Task: find, among 11 crystals of space group Imm2, a crystal whose formation energy is -0.163 eV/atom (tolerance 0.020 eV/atom). Method: revTPSS, program: VASP 6.6.1, one candidate per run. The mean atomic mass is already known for each candidate and is listed below.

| candidate | mean atomic mass (u) |
|---|---|
| Zr2SiGeO8 | 34 |
| Hg3TeSeS | 140 |
| Al3Ga2As3P2 | 51 |
| VW3Si4Ge4 | 84 |
| Al3In2As3P2 | 60 |
| Al3B2As3P2 | 39 |
| VMo3Si4Ge4 | 62 |
| Zn2Hg2PbS5 | 90 |
| GaIn2SbAs2 | 95 |
| Zn3TeSeS | 72 |
| AlIn2SbAs2 | 88 |

Earlier results for crystals of space group Imm2 show that those with a higher mean atomic mass mostly have a higher formation energy. This guides the choice of the next candidate.

1. For Zr2SiGeO8, the first candidate, the calculated formation energy is -2.667 eV/atom.
2. The value is below the target. The next candidate, Hg3TeSeS, has a higher mean atomic mass of 140 u and yields -0.096 eV/atom.
3. The value is above the target. The next candidate, GaIn2SbAs2, has a lower mean atomic mass of 95 u and yields -0.153 eV/atom.

The result is within the tolerance, so this is the crystal that was looked for.